### Pressure as a route to a target mean nearest-neighbour distance in ZnSn3O4 (P4mm)

The pressure is varied until the mean nearest-neighbour distance of ZnSn3O4 (P4mm) comes to 2.154 Å, within 0.001 Å. The runs use rVV10 in the unnamed plane-wave code. The search is limited to the settings 0, 1.5, 3, 4.5 and 6 GPa, since runs are possible there and nowhere else.

A first run at 1.5 GPa gives 2.171 Å. So far the result is too high. It is known that pressure usually brings the atoms closer together. This points to 3 GPa as the next setting, which gives 2.165 Å. A linear estimate from the last two runs points to about 5.8 GPa. The closest setting on offer is 6 GPa. It gives 2.154 Å. That lies within the tolerance around the target of 2.154 Å. The search stops here.